At which biaxial strain in the (001) plane does the mean nearest-neighbour distance of Ba2ZrTiO6 (P4/mmm) reach 2.2158 Å, within 0.0020 Å? Calculations with PBE in VASP are used to answer this question. Within this study, a crystal can be computed at -2, -1, 0, +1 and +2 % only.

Starting at -2 % gives a value of 2.1793 Å. It is well established that stretching a crystal usually moves its atoms apart. As the current result was too low, the setting 0 % was the sensible next choice, and it returned 2.2059 Å.

A straight line through the previous two results meets the target at approximately +0.7 %. Running at the nearest available setting, +1 %, gives 2.2166 Å. With this result inside the tolerance, the search is complete after three runs.